Which of 12 point defects in crystals that contain copper has a defect formation energy of 0.878 eV, within 0.100 eV? We calculate the defect formation energy with PET-OMat-S+D3(BJ) in UPET 0.3.1, one candidate at a time. The table below collects the maximum shift of a host atom of the candidates, taken from earlier calculations.

```
candidate     crystal structure                                                                 defect  max. shift of a host atom (Å)
GaInCu2O4                 P-3m1                                    Ga-on-Cu antisite, cell of 32 atoms                           0.09
Cu2ZnSnS4                 I-42m                                           Sn vacancy, cell of 31 atoms                           0.23
Cu3BiSe2ClO8               Pmmn                             Cu vacancy (site 1 of 2), cell of 29 atoms                           0.66
CuP2                     P2_1/c                                     P-on-Cu antisite, cell of 24 atoms                           0.26
SrHfCu10                 P6/mmm                             Cu vacancy (site 3 of 3), cell of 35 atoms                           0.26
GaCuTe2                   I-42d                                      Te interstitial, cell of 33 atoms                           1.37
AlCuBrN              I2_12_12_1  Cu vacancy, +1.6% biaxial strain in the (001) plane, cell of 31 atoms                           0.10
SrLuCuS3                   Cmcm                                           Lu vacancy, cell of 35 atoms                           0.19
Li5CuSO2                 P4/mmm                                     S-on-Cu antisite, cell of 36 atoms                           0.14
CuI                 zinc blende                                            I vacancy, cell of 31 atoms                           2.34
CuBiSeO                  P4/nmm                                           Cu vacancy, cell of 31 atoms                           0.06
InCuSn2P4                   I-4                                           In vacancy, cell of 31 atoms                           0.36
```

The choice of candidate is guided by earlier results for point defects in crystals that contain copper, in which a larger maximum shift of a host atom mostly came with a higher defect formation energy. The first candidate is the Sn vacancy in Cu2ZnSnS4, with a defect formation energy of 3.562 eV. Since the result is above the target, we look for a smaller maximum shift of a host atom. The Cu vacancy in CuBiSeO, at 0.06 Å, gives 0.171 eV. Drawing a straight line through the previous two points, the target should be near a maximum shift of a host atom of 0.10 Å. The nearest remaining candidate is the Cu vacancy in AlCuBrN, at 0.10 Å, which gives 0.787 eV. With a result this close to 0.878 eV, this crystal is the answer, found after three runs.